In this part we want to find which of 12 crystals of space group P2_1/c has a Debye temperature of 432 K, within 20 K. The Debye temperature is calculated for one candidate at a time with SevenNet-l3i5 in SevenNet 0.13.0. Here are the volumes per atom of all the candidates, as found in earlier calculations.

| candidate | volume per atom (Å³) |
|---|---|
| HfNbO4 | 12.6 |
| ZnP4 | 18.6 |
| RbCOF3 | 16.7 |
| NiPtAs4 | 17.4 |
| Ba2Sb2O5 | 19.0 |
| ZnSnN2 | 14.6 |
| ScTaO4 | 12.2 |
| HfSe2O6 | 16.8 |
| ZrO2 | 12.2 |
| Na2ZnTe2 | 30.7 |
| NaBO2 | 13.6 |
| LuYAl2O6 | 12.2 |

Earlier results for crystals of space group P2_1/c show that those with a larger volume per atom mostly have a lower Debye temperature. We used this to guide which candidate to try.

1. We started with ScTaO4, which gives 541 K.
2. The value is above the target, so we picked RbCOF3, which has a larger volume per atom (16.7 Å³). Its result is 163 K.
3. From a straight line through the last two results, the target lies at a volume per atom of about 13.5 Å³. The nearest candidate left is NaBO2, with 13.6 Å³, giving 419 K.

The result for NaBO2, 419 K, is within the tolerance, so NaBO2 is our answer. The search took three runs.